Among 8 crystals that contain antimony, we searched for one with an effective electron mass of 0.408 mₑ, within 0.010 mₑ, calculating the effective electron mass with PW91 in GPAW for one candidate at a time. Structural relaxation had been performed beforehand with PBE.

The band gap of each candidate, known from earlier calculations, is listed below.

```
candidate   structure  band gap (eV)
Li2TaSbO6          R3          2.974
InTl2SbS4       P-42m          0.953
Sb4Te3S3         C2/m          0.333
Na2SbH2I           Pm          0.453
K2Pb2SbP         P3m1          0.302
Li16Sb2N8O        R-3          2.405
Al4Sb2AsP          P1          0.807
Li3SbAs2O6       C2/m          0.584
```

Among crystals that contain antimony, a larger band gap had mostly gone with a larger effective electron mass in earlier results, and this was used to select the next candidate. We began with Na2SbH2I, which gave 0.115 mₑ. As the result was too low, Li16Sb2N8O followed, with a larger band gap of 2.405 eV. It gave 0.435 mₑ. As the result was too high, InTl2SbS4 followed, with a smaller band gap of 0.953 eV. It gave 0.407 mₑ. This crystal was accordingly the one sought, and no further candidates were examined after three runs.